### Finding a crystal of the right ionisation energy among films with (001) faces

We search 15 films with (001) faces for an ionisation energy of 9.2 eV, within 0.2 eV, calculating one candidate at a time with HSE06 in VASP. The crystal structures had been relaxed beforehand with a different method, PBEsol.

We begin from the band gaps obtained in earlier calculations, shown for each candidate in the table that follows.

```
candidate       crystal structure                               film  band gap (eV)
SiO2(001)                P4_12_12                              8.8 Å           5.39
Rb2CaH3Br(001)                  –            15 Å, Br at the surface           4.80
Ta2O5(001)                   C2/c                             13.4 Å           4.08
TiO2(001)                       –              9 Å, O at the surface           4.17
Ba2PbSe3(001)                   –             9 Å, Ba at the surface           1.84
GeSnO4(001)               P-42_1m                              6.1 Å           3.02
Ti3SO5(001)                     –             14 Å, S at the surface           3.14
CdS(001)                rock salt                             10.8 Å           1.32
KSbO2(001)                   C2/c                             11.5 Å           2.86
AlN(001)                rock salt                             10.1 Å           4.32
InS(001)                     Pnnm                              3.9 Å           2.21
SiGe2Br(001)                    –  10 Å, H-capped, Br at the surface           1.42
Mg6SiSn2(001)                Immm                             21.0 Å           0.47
Rb2CaH4(001)                    –             15 Å, H at the surface           4.04
NbInO4(001)                  P2/c                              7.7 Å           4.19
```

Within films with (001) faces, those with a larger band gap have in earlier results mostly shown a higher ionisation energy, so the band gap serves as a guide when choosing among the candidates.

We start with NbInO4(001) and obtain an ionisation energy of 7.6 eV. As this falls short, the next choice is SiO2(001), whose band gap of 5.39 eV is larger, and its result is 9.3 eV. This is the crystal we were looking for, so the search ends here after two runs.